PtIrRuMo3 (Amm2): adjusting the pressure to reach a given lattice parameter a

In this exercise we ask at which pressure the lattice parameter a of PtIrRuMo3 (Amm2) reaches 8.820 Å, within 0.006 Å. We answer the question with PBEsol calculations in VASP. The set of possible settings is fixed: runs can be made at 0, 4, 8, 12 and 16 GPa, but not at any other value.

The first calculation, at 0 GPa, yields 8.888 Å. Since the value is too high and pressure usually shortens the lattice parameters, there is no need to test settings on the other side. The next run, at 4 GPa, produces 8.854 Å. If we draw a straight line through the two most recent results, it meets the target near 8.0 GPa. We therefore run at 8 GPa, the closest setting we can use, and get 8.822 Å. This lies within the tolerance of the target, so the search ends here.